# Which of the films with (11-20) faces has the wanted surface energy?

The goal is a surface energy of 1.9 J/m², within 0.1 J/m². The candidates are 12 films with (11-20) faces. We calculate them one after the other with PET-OMat-S, using UPET 0.3.1.

Here is the mean nearest-neighbour distance for each candidate, taken from earlier calculations.

```
candidate         crystal structure   film  mean nearest-neighbour distance (Å)
Ga3Sb2As(11-20)                P3m1  6.4 Å                               2.5835
InNiCu(11-20)                  P3m1  6.5 Å                               2.5574
NaSnP(11-20)                 P6_3mc  7.9 Å                               2.6581
Ru2N(11-20)                    R-3m  6.8 Å                               2.0315
HfMoN2(11-20)                 P-6m2  7.3 Å                               2.1082
MoSiC2(11-20)                   R3m  6.2 Å                               1.8770
In3NiAg(11-20)                 P3m1  9.3 Å                               2.6972
AlCuAg2(11-20)                 P3m1  7.1 Å                               2.5665
GaAlSb2(11-20)                 P3m1  4.4 Å                               2.6410
AlNi(11-20)                    R-3m  5.4 Å                               2.4149
In2TeC(11-20)                   R3m  6.0 Å                               2.3497
InB3Sb2P2(11-20)                R3m  5.6 Å                               2.1173
```

We use a trend from earlier results. In films with (11-20) faces, a larger mean nearest-neighbour distance usually comes with a lower surface energy.

1. The first candidate is GaAlSb2(11-20). The calculation gives 0.4 J/m².
2. This falls short. We try MoSiC2(11-20), with a smaller mean nearest-neighbour distance of 1.8770 Å. It gives 1.9 J/m².

This matches the target of 1.9 J/m². The search ends here.